This part of the work searches over pressure for Al (P6_3/mmc) until its mean nearest-neighbour distance matches 2.814 Å to within 0.003 Å, using MEAM calculations in LAMMPS. We can carry out the calculations at 0, 1.5, 3 and 6 GPa, and at no other settings.

Starting from 0 GPa, we get 2.845 Å. So far the result is too high. Since pressure usually brings the atoms closer together, we moved to 1.5 GPa next, and that gave 2.828 Å. Following a straight line through the last two runs, the target should be near 2.7 GPa. At 3 GPa, the nearest setting available, we get 2.812 Å. This is close enough to the target of 2.814 Å, and we stop after three runs.

The table below lists every run described above, in the order in which it was done.

```
pressure (GPa),mean nearest-neighbour distance (Å)
0,2.845
1.5,2.828
3,2.812
```